The task is to find, among 16 crystals of space group Cm, a crystal with a refractive index of 2.014, within 0.040. Each candidate is calculated in turn with PBEsol in the unnamed plane-wave code. For each candidate, the band gap is known from earlier calculations and appears below.

```
candidate      band gap (eV)
ScInO3                   2.4
Mg4BeCdTe6               2.1
Sc3AlGaN5                0.6
Ba2CuAgO3                1.6
CaMg2ZnCd2Se6            1.5
B2PN                     1.8
CuAg2Se3C3N3             1.6
Cs2LiGaH5F               1.7
YAl2InO6                 2.6
NbIn2SbO8                1.9
Mg4TeS3                  1.8
Y2ScBN4                  1.7
YScO3                    3.8
Al2Ga2AsP3               1.4
B2AsP                    0.9
BaSr3CaO5                2.5
```

In earlier results for crystals of space group Cm, band gap and refractive index mostly move in opposite directions: a larger band gap tends to mean a lower refractive index. The first candidate is Y2ScBN4, with a refractive index of 2.462. Since the result is above the target, we pick a crystal with a larger band gap, namely ScInO3 (2.4 eV). It gives 2.182. A straight line through the last two results puts the target at a band gap of about 2.8 eV. Of the crystals left, YAl2InO6 comes nearest, at 2.6 eV, and gives 2.016. That lies close enough to 2.014, so this is the crystal the search was meant to find.